The aim here is to find the pressure for which Si8Ge3C5 (Pm) has a mean nearest-neighbour distance of 1.873 Å, to within 0.006 Å. Calculations were carried out with SevenNet at the SevenNet-l3i5 level. Runs are available at 0, 5, 10 and 20 GPa and at no other settings.

The initial setting of 5 GPa results in 1.903 Å. The current value is too high. As pressure usually brings the atoms closer together, the appropriate next setting is 20 GPa, and this yields 1.856 Å. The last two values, joined by a straight line, point to about 14.6 GPa. Since 10 GPa is the closest available setting, it was used next and gives 1.884 Å. No available setting meets the tolerance. The target, 1.873 Å, lies between the results for the neighbouring settings 10 GPa and 20 GPa, of which 10 GPa comes closer, at 1.884 Å. Interpolating linearly between them places the target at approximately 13.9 GPa.